# Selecting from crystals that contain magnesium a crystal with a chosen mean nearest-neighbour distance

Among 12 crystals that contain magnesium, we look for one whose mean nearest-neighbour distance is 2.8962 Å, to within 0.0400 Å. Each candidate is calculated in turn with r2SCAN, using VASP 6.6.1.

For every candidate the mean atomic mass is already known, and the table below lists it.

| candidate | structure | mean atomic mass (u) |
|---|---|---|
| MgSc2Se4 | spinel | 61.44 |
| BaMgGe | half-Heusler | 78.09 |
| Ba2MgMoO6 | Fm-3m | 49.09 |
| MgZn2Se3 | P-3m1 | 65.33 |
| MgTi2ZnO6 | C2/c | 28.14 |
| MgZn2Te3 | P-3m1 | 89.64 |
| MgHg3S4 | Pm | 94.29 |
| Mg2Cu3Si | P6_3/mmc | 44.56 |
| Mg2BeSeS2 | P3m1 | 33.45 |
| Mg2Al3GaO8 | R-3m | 23.38 |
| MgSe2 | R-3m | 60.75 |
| MgZn3CdSe5 | Imm2 | 72.77 |

In earlier results for crystals that contain magnesium, the crystals whose mean atomic mass is higher mostly have a mean nearest-neighbour distance that is larger. This trend guides the choice.

We begin with MgSe2 and obtain 2.4934 Å. The value falls short, so we pick MgZn2Te3, whose mean atomic mass is higher at 89.64 u. It yields 2.8895 Å. With this, the crystal that matches the target of 2.8962 Å has been found.